## Matching a wanted electron affinity across films with (001) faces

Using VASP with RPBE, the workflow calculates the electron affinity of 12 films with (001) faces one by one until it finds a value of 4.884 eV, within 0.200 eV. The geometries entering the workflow had already been relaxed using PBEsol, not the method of the property calculations.

As a starting point, the workflow draws on earlier calculations of the band gap, listed here for every candidate.

```
candidate       crystal structure                    film  band gap (eV)
Zr2Hf3O10(001)                  –  8 Å, Zr at the surface          3.028
PtP2(001)                    Pa-3                   5.7 Å          0.542
Ta3N5(001)                   Cmcm                  10.2 Å          1.249
Al4SiO8(001)                 C2/m                  22.1 Å          2.742
HfO2(001)                       –  8 Å, Hf at the surface          3.157
TiGe2O6(001)                   C2                   5.8 Å          2.456
ScAlN2(001)              I4_1/amd                   8.4 Å          1.365
GaInO3(001)                  C2/m                  11.8 Å          0.693
SnO2(001)                    Pa-3                   5.1 Å          1.199
Ti5S2O8(001)                    –  12 Å, S at the surface          0.972
Sc2TaNbO8(001)               Immm                   3.4 Å          2.139
BaSeS3(001)                P2_1/m                  13.6 Å          1.199
```

Earlier results for films with (001) faces indicate that a larger band gap mostly goes with a smaller electron affinity, and the workflow uses this to choose among the candidates.

1. The first candidate is Sc2TaNbO8(001), whose electron affinity comes out as 4.099 eV.
2. With the last result too low, ScAlN2(001) is chosen next for its smaller band gap of 1.365 eV. Its calculation gives 2.258 eV.
3. Contrary to the rule of thumb, ScAlN2(001) lands further from the target, so the band gap cannot be the only factor. The search goes on. Since the result lies below the target, a crystal with a smaller band gap is taken next: PtP2(001), at 0.542 eV, which gives 4.754 eV.

With this value the crystal meets the requirement, and no further candidates need to be calculated.